# Finding the share of Te replaced by S that gives Bi2Sb2Te3Se3 (Cm) a chosen lattice parameter c

For Bi2Sb2Te3Se3 (Cm), the question is at which share of Te replaced by S the lattice parameter c reaches 19.62 Å, within 0.06 Å. Calculations with PET-MAD-S 1.6+D3(BJ) in UPET 0.3.1 answer it one run at a time. It helps to keep in mind that the calculations cover just 0, 16.7, 66.7, 83.3 and 100 %, and nothing beyond these settings.

The search opens at 0 %, with a result of 20.10 Å. The first run already used a setting at one end of the available range, and its result came out too high. That leaves only settings on one side to try, so the next run uses 16.7 %. It gives 19.97 Å.

Drawing a straight line through the two most recent results points to about 62 %. We take the closest setting, 66.7 %, and get 19.61 Å. With this, the target of 19.62 Å is met within the tolerance, and no further runs are needed.